**Search over biaxial strain in the (001) plane for a chosen mean nearest-neighbour distance of Fe2Si3 (P-4c2)**

The target was a mean nearest-neighbour distance of 2.2230 Å for Fe2Si3 (P-4c2), within 0.0010 Å, reached by varying the biaxial strain in the (001) plane. The calculations used PBEsol in VASP. Runs were possible only at 0, +0.75, +1.5 and +2.25 %.

At 0 %, the first run gave 2.1982 Å.

The value so far was too low. Since stretching a crystal usually moves its atoms apart, the next run used +0.75 %, which gave 2.2060 Å.

A straight line through the two latest runs gave about +2.38 % for the target, so the next run was at +2.25 %, the closest available. It gave 2.2224 Å.

The tolerance was met at this point, and the search for 2.2230 Å was complete.